Our task is to find, among 9 films that contain aluminium, a crystal with an electron affinity of 5.00 eV, within 0.10 eV. Each candidate is calculated in turn with WC, using SIESTA.

Before starting, we list the mean nearest-neighbour distance of each candidate, which is known from earlier calculations.

| candidate | crystal structure | film | mean nearest-neighbour distance (Å) |
|---|---|---|---|
| Y3AlO6(0001) | – | 10 Å, Al at the surface | 2.0497 |
| AlInAs2(11-20) | R3m | 6.3 Å | 2.5112 |
| AlInSbN3(100) | – | 10 Å, Sb at the surface | 1.9840 |
| AlInSbN(11-20) | P3m1 | 3.9 Å | 2.0835 |
| AlGaInN3(100) | – | 10 Å, Ga at the surface | 1.9461 |
| LiAlO2(001) | P4_12_12 | 6.3 Å | 1.7565 |
| Al3As2P(010) | Imm2 | 6.0 Å | 2.4145 |
| ScAlInN3(100) | – | 10 Å, Sc at the surface | 1.9720 |
| AlIn2N3(100) | – | 10 Å, In at the surface | 1.9791 |

Within films that contain aluminium, earlier results show that a larger electron affinity is mostly found together with a larger mean nearest-neighbour distance, and we let this guide the choice.

The search opens with AlIn2N3(100), whose calculated electron affinity is 4.32 eV. Since the value is too low, the search turns to a larger mean nearest-neighbour distance, choosing AlInSbN(11-20) (2.0835 Å). It gives 3.49 eV. The rule of thumb fails for AlInSbN(11-20), whose result lies further from the target, and this reminds us that the mean nearest-neighbour distance is not the only influence. We carry on with the search. To raise the result, a candidate with a larger mean nearest-neighbour distance is selected: Al3As2P(010) (2.4145 Å), giving 5.01 eV. That falls within the tolerance, so the search ends here with this crystal after three runs.